The task is to find, among 12 crystals of space group Fmmm, one whose bulk modulus equals 100.06 GPa to within 4.00 GPa. Candidates are calculated one after another with PBEsol, using the unnamed plane-wave code. Each candidate's formation energy is known from earlier work of this kind and is shown in the following table.

\begin{tabular}{lr}
\hline
candidate & formation energy (eV/atom) \\
\hline
ZrMoSi & -0.57 \\
W2MoSi6 & -0.50 \\
Nb3W2 & -0.03 \\
TaW2Si6 & -0.47 \\
VW2Si6 & -0.48 \\
Ca2LiMg2B3N6 & -1.02 \\
HfTaSi & -0.70 \\
Ti3TaMn4 & -0.30 \\
Nb2F & -0.92 \\
TaNbSi & -0.62 \\
TiTa2Al9 & -0.36 \\
HfMoSi & -0.54 \\
\hline
\end{tabular}

In crystals of space group Fmmm, as earlier calculations show, a higher formation energy mostly coincides with a higher bulk modulus. The search takes this tendency as its guide.

Calculated first, Nb2F has a bulk modulus of 156.45 GPa.

Too high, then. Moving to a lower formation energy leads to Ca2LiMg2B3N6 (−1.02 eV/atom), for which the calculation returns 98.95 GPa.

This is the crystal the search was meant to find, and it took two runs to reach it.